This section follows a search for the pressure that brings the lattice parameter c of ZnCu2PbSe4 (I-4) to 11.18 Å, with a tolerance of 0.02 Å, based on PBEsol runs in VASP 6.6.1. Runs are available at 0, 2, 4 and 6 GPa and at no other settings, which means the setting in question can only be one of these.

The first run, at 0 GPa, gives 11.48 Å. It is known that pressure usually shortens the lattice parameters. With the current value too high, this pointed the search toward 4 GPa, and the run there gave 11.27 Å. From a straight line through the last two runs, the target should be reached at about 5.7 GPa. The next run is therefore made at 6 GPa, the nearest setting available, and gives 11.18 Å. Since the value is within the tolerance, the search ends at this run, having used three runs in total.